In this exercise I search 11 crystals of four elements for an effective hole mass of 0.483 mₑ, within 0.050 mₑ, calculating one candidate at a time with PBE in GPAW 26.7.0. From earlier calculations I already know the band gap of every candidate:

```
candidate            band gap (eV)
ScAlIn2N4 (P2/m)               0.8
YScAlN3 (Pmmm)                 0.6
BaSr2Ti3O9 (P3m1)              2.3
Sr2BiAsO6 (I4/m)               1.5
Ag3TeS3Cl (R3m)                1.1
Al2Ga4Sb3P3 (P-4m2)            0.3
MgZnSiO4 (Imma)                3.0
Al5Sb2As2P (C2)                1.3
KTiTlF6 (P3m1)                 3.9
KCuTe2H2 (Pm)                  0.9
Al3GaIn2As6 (Cm)               0.5
```

In earlier results for crystals of four elements, the band gap and the effective hole mass mostly rise together: a larger band gap usually means a larger effective hole mass. I let this guide the search. The first candidate is Sr2BiAsO6, and its effective hole mass comes out as 0.967 mₑ. I need a lower value, so I go to a crystal with a smaller band gap. For YScAlN3, with 0.6 eV, I get 0.417 mₑ. I draw a straight line through the last two points and read off a band gap of about 0.7 eV. Among those left, ScAlIn2N4 (0.8 eV) is nearest, and I get 0.463 mₑ. It matches the target of 0.483 mₑ within the tolerance, so this is the crystal I was looking for.